Which biaxial strain in the (100) plane brings the density of MgCd3Sn2O8 (Pm) to 6.95 g/cm³, within 0.02 g/cm³? PBEsol calculations in VASP 6.6.1 give the answer. Calculations can be done at -2, -1, 0, +1 and +2 % and at no other settings.

The first run, at -2 %, gives 7.20 g/cm³. Stretching a crystal usually lowers its density. With the current value too high, the next setting is -1 %, which yields 7.12 g/cm³. From the last two runs, a straight line points to about +1.1 %. Running at the nearest setting, +1 %, gives 6.95 g/cm³. This is within tolerance of the target, so the search ends.